Goal: a band gap of 8.171 eV, to within 0.100 eV. The candidates are 13 crystals of two elements. HSE06 calculations in the unnamed code are run for one at a time. Each crystal structure was first relaxed with r2SCAN, then used in these calculations.

Known beforehand is the mean atomic mass of each candidate:

```json
[
  {"candidate": "InSb", "structure": "wurtzite", "mean atomic mass (u)": 118},
  {"candidate": "Cu2O", "structure": "P4_32_12", "mean atomic mass (u)": 48},
  {"candidate": "Al2O3", "structure": "R-3c", "mean atomic mass (u)": 20},
  {"candidate": "ZnS", "structure": "R3m", "mean atomic mass (u)": 49},
  {"candidate": "Cu2O", "structure": "Cmcm", "mean atomic mass (u)": 48},
  {"candidate": "Mg2Ge", "structure": "antifluorite", "mean atomic mass (u)": 40},
  {"candidate": "Ag3Sn", "structure": "Pmmn", "mean atomic mass (u)": 111},
  {"candidate": "IrS2", "structure": "rutile", "mean atomic mass (u)": 85},
  {"candidate": "InSb", "structure": "zinc blende", "mean atomic mass (u)": 118},
  {"candidate": "GaAs", "structure": "wurtzite", "mean atomic mass (u)": 72},
  {"candidate": "Pd3Sn4", "structure": "C2/m", "mean atomic mass (u)": 113},
  {"candidate": "CuAu", "structure": "Pmma", "mean atomic mass (u)": 130},
  {"candidate": "Ta3Mo", "structure": "Fm-3m", "mean atomic mass (u)": 160}
]
```

Earlier results for crystals of two elements show a trend. Those with a higher mean atomic mass mostly have a smaller band gap. This guides the choice. For Cu2O (P4_32_12), the first candidate, the calculation gives 1.161 eV. Below target, so the search turns to a lower mean atomic mass. Al2O3 has 20 u and gives 8.104 eV. This is within the tolerance. It is the crystal we were looking for.